Aim: find the share of Ga replaced by Al at which GaInTeSe (single layer) has a lattice parameter a of 4.1107 Å, within 0.0020 Å. The runs use PET-OMat-S in UPET. Only 0, 33.3, 66.7 and 100 % are on offer as run settings.

The first run, at 100 %, gives 4.0821 Å. Value too low on the first run, at the limit of the range. With only one side left to try, 66.7 % is the obvious next step. It returns 4.1006 Å.

On a straight line through the last two results, the target would lie at about 49 %. The nearest setting to hand is 33.3 %. It gives 4.1117 Å. That is within the tolerance of the target, so the search stops here after three runs.

Table of runs below, listed in the order they were carried out.

| share replaced (%) | a (Å) |
|---|---|
| 100 | 4.0821 |
| 66.7 | 4.1006 |
| 33.3 | 4.1117 |